## Ba2GeSnO6 (P4/mmm): finding the biaxial strain in the (001) plane that gives a target density

The question addressed by these rSCAN calculations in VASP is at which biaxial strain in the (001) plane the density of Ba2GeSnO6 (P4/mmm) equals 7.02 g/cm³, within a tolerance of 0.02 g/cm³. Runs can be performed at -1.2, 0, +1.2 and +2.4 %, and at no settings in between.

A first calculation at 0 % returns 7.15 g/cm³.

At this point the result is too high. It is known that stretching a crystal usually lowers its density. This points the search toward +1.2 %, where the value is 7.03 g/cm³. This meets the target of 7.02 g/cm³ within the tolerance, so the search stops after two runs.